Among 15 crystals that contain fluorine, which one has a transverse speed of sound of 1.72 km/s? The tolerance is 0.08 km/s. Candidates are calculated one after another with PET-MAD-S 1.6 in UPET. The known mean atomic mass of each candidate is given in the following table.

| candidate | mean atomic mass (u) |
|---|---|
| HfAlN2F (P-6m2) | 50.50 |
| Na4Br3F (Pm-3m) | 43.83 |
| Cs3BiAs2F18 (P-3) | 45.81 |
| Ba4HCl4F3 (I-42m) | 62.43 |
| CaCdBiF (P4/nmm) | 95.12 |
| Sc2InF9 (Cmmm) | 31.31 |
| Ba4P2ClF (C2/m) | 83.21 |
| LiF (rock salt) | 12.97 |
| ScZn2Te3F (P-6m2) | 82.50 |
| SrZnNF (P4/nmm) | 46.50 |
| KYF4 (R-3m) | 34.00 |
| CsMgF3 (cubic perovskite) | 42.84 |
| La2SeNF (C2/m) | 77.96 |
| Na2HF (P4/mmm) | 16.50 |
| TlSbF8 (Amm2) | 47.81 |

The choice of candidates follows a trend seen in earlier results for crystals that contain fluorine. In these, a higher mean atomic mass usually comes with a lower transverse speed of sound. We start with Ba4P2ClF. The calculation gives 1.90 km/s. Too high, so we move to a higher mean atomic mass. The candidate is CaCdBiF, at 95.12 u. The calculation yields 1.71 km/s. This crystal fulfils the target of 1.72 km/s. The search is complete.